The surface energy of films that contain iron: selecting a candidate with a desired value

The search covers 11 films that contain iron, of which one with a surface energy of 2.17 J/m², to within 0.04 J/m², is required. Each candidate is calculated individually with PBEsol in VASP.

The candidates, together with their mean nearest-neighbour distances from earlier calculations, are listed below.

```
candidate,crystal structure,film,mean nearest-neighbour distance (Å)
FeB(001),Cmcm,7.4 Å,1.932
MnFeNi2(110),Pmmm,8.0 Å,2.414
MnFe3NiPt(110),P4mm,3.6 Å,2.419
FeNi3(111),Cu3Au type,6.0 Å,2.436
FeNiPt(11-20),P3m1,5.3 Å,2.412
Fe3NiP2(100),Pmn2_1,5.3 Å,2.208
FeCo(010),Cmme,7.9 Å,2.375
FeSb2(001),Pnnm,4.7 Å,2.413
Mn2FeGe(100),Ama2,8.2 Å,2.423
AlFe3Co2(110),P4/mmm,5.9 Å,2.391
Fe3Sn(0001),P6_3/mmc,4.3 Å,2.452
```

The choice is guided by a trend in earlier results for films that contain iron: those with a larger mean nearest-neighbour distance mostly show a lower surface energy. The first calculation, for MnFeNi2(110), gives a surface energy of 2.47 J/m². This result is too high, so a crystal with a larger mean nearest-neighbour distance is taken next: Fe3Sn(0001), with a mean nearest-neighbour distance of 2.452 Å. It gives 1.62 J/m². Drawing a straight line through the two most recent results, the target corresponds to a mean nearest-neighbour distance of approximately 2.427 Å. The closest remaining candidate is Mn2FeGe(100), at 2.423 Å, which gives 2.17 J/m². This identifies the crystal sought, and the search concludes after three runs.